Among 15 point defects in crystals that contain lead, we look for a maximum gap near the Fermi level of 2.665 eV. Anything within 0.100 eV will do. The maximum gap near the Fermi level comes from PBEsol calculations in VASP 6.6.1, done for one candidate after another. Each candidate's distance to the site's neighbours is known from earlier calculations. The table lists them.

```
candidate   crystal structure                                                            defect  mean distance to neighbours (Å)
CdPb4SeS4                  Cm                                                           12.5% P                             2.83
PbTe                rock salt                                        As-doped, cell of 32 atoms                             3.02
Pb5Te4Se               I4/mmm                                                            20% Sb                             3.13
Pb2SeS                   C2/m                                                          12.5% Al                             2.61
NbAlPb2O6              P4/mmm                                                           16.7% F                             1.99
NbCoPb           half-Heusler                                         W-doped, cell of 24 atoms                             2.54
PbF2                     R-3m  O-doped, −3% biaxial strain in the (111) plane, cell of 24 atoms                             2.73
Pb2TeS                   R-3m                                         P-doped, cell of 28 atoms                             2.92
SnPb4Te5                 R-3m                                        Bi-doped, cell of 30 atoms                             3.17
BaZr2PbO6                Pmm2                                        Al-doped, cell of 40 atoms                             1.82
MgPbSeS                   R3m                                                            25% Cl                             2.93
CdPbSe2                P6_3mc                                        Al-doped, cell of 32 atoms                             2.42
Al2PbS4                  Cccm                                        Ga-doped, cell of 28 atoms                             2.29
Zr2TiPb3O9                 Pm                                                           11.1% P                             2.77
Pb3SeS2                I4/mmm                                         I-doped, cell of 30 atoms                             3.27
```

Here a rule from point defects in crystals that contain lead helps. As the distance to the site's neighbours goes up, the maximum gap near the Fermi level mostly goes down in these crystals. We choose accordingly. Candidate one is I-doped Pb3SeS2, with a result of 0.251 eV. To bring the value up, the next candidate has a smaller distance to the site's neighbours: Ga-doped Al2PbS4 (2.29 Å). The result is 2.597 eV. This crystal is the one we were looking for.